The aim is to find the biaxial strain in the (100) plane at which the density of ZnAl4Pd (I422) reaches 4.677 g/cm³, to within 0.007 g/cm³. This is determined from calculations with PET-OMat-S in UPET. Calculations are available only at -1.2, 0, +1.2 and +2.4 %.

Starting at -1.2 %, the result is 4.812 g/cm³. At this stage the result is too high. It is known that stretching a crystal usually lowers its density, so the search moved to 0 %, which gave 4.762 g/cm³. The last two runs, joined by a straight line, reach the target at approximately +2.0 %. The next run is therefore at +2.4 %, which gives 4.676 g/cm³. That is close enough to the target of 4.677 g/cm³, and the search stops after three runs.